Here we search for one setting. What biaxial strain in the (001) plane brings the in-plane stress of BiSb3Te2Se4 (Pm) to -2.7 GPa? We accept any result within 0.2 GPa. The runs use GPAW with PBE+D3(BJ). The available settings are -3, -1.5, +1.5 and +3 %. No values in between can be computed here.

Our starting point is +1.5 %. There the value is 1.1 GPa. Physics tells us that more stretching needs more tensile stress. The value is too high, so we step to -3 %. The result is -2.6 GPa. This is close enough to the target of -2.7 GPa. We stop here.